# Selecting from single layers by maximum atomic spin moment

The task was to identify, among 10 single layers, a crystal with a maximum atomic spin moment of 4.10 μB ± 0.10 μB. I calculated candidates one by one using PBE in GPAW 26.7.0 with local orbitals.

The table below gives the density of states near the Fermi level of each candidate, taken from earlier calculations.

```
candidate,DOS within 0.2 eV of the Fermi level (states/eV per atom)
MnAlGaS4,0.25
ScVTe10,0.38
ZrVSe4,0.52
Zr2VSe6,0.56
MnInBiTe4,0.23
VSn2Se6,0.50
VMoTe2Se2,0.57
MnGaBiTe4,0.36
Hf2VSe6,0.53
VSnSe4,0.49
```

To choose among the candidates, I rely on earlier results for single layers, which show that those with a higher density of states near the Fermi level mostly have a smaller maximum atomic spin moment.

I began with ZrVSe4, whose maximum atomic spin moment I calculated as 1.19 μB.

The result is below the target. Next came MnInBiTe4, with a lower density of states near the Fermi level of 0.23 states/eV per atom, which gave 4.13 μB.

That matches the target of 4.10 μB within the tolerance, so this is the crystal I was after.